# Search among crystals of three elements for a crystal with a set mean nearest-neighbour distance

The question addressed is which of 12 crystals of three elements has a mean nearest-neighbour distance of 2.041 Å, within 0.030 Å. The mean nearest-neighbour distance is calculated one candidate at a time with PET-OMat-S in UPET 0.3.1.

Known values of the mean atomic mass are available for every candidate, as listed here.

| candidate | mean atomic mass (u) |
|---|---|
| RbErO2 (R-3m) | 71.2 |
| V5SnN6 (C2/m) | 38.1 |
| ZrTiN2 (C2/m) | 41.8 |
| HfNb2Si6 (C222) | 59.2 |
| Ta3NbW4 (Pmmm) | 171.4 |
| ZrHf6N7 (C2/m) | 90.0 |
| CrFeO3 (R32) | 31.2 |
| YTaO4 (P-4m2) | 55.6 |
| Al2Cu3Ru3 (R-3m) | 68.5 |
| WSnO5 (Cm) | 54.6 |
| Al4RhRu3 (Im-3m) | 64.3 |
| CsV2P2 (I4/mmm) | 59.3 |

For crystals of three elements, it is known from earlier results that a higher mean atomic mass mostly goes with a larger mean nearest-neighbour distance. Candidates are chosen with this in mind.

A first calculation was made for Ta3NbW4, giving 2.786 Å.

That is too high, so the next candidate should have a lower mean atomic mass: RbErO2, with a mean atomic mass of 71.2 u. It gives 2.461 Å.

The last result lies above the target, which points to a crystal with a lower mean atomic mass. CrFeO3, at 31.2 u, produces 2.004 Å.

According to a straight line through the last two results, a mean atomic mass of about 34.4 u is needed. The nearest remaining candidate, V5SnN6 (38.1 u), gave 2.046 Å.

With this result, the crystal sought is identified, and the search is stopped.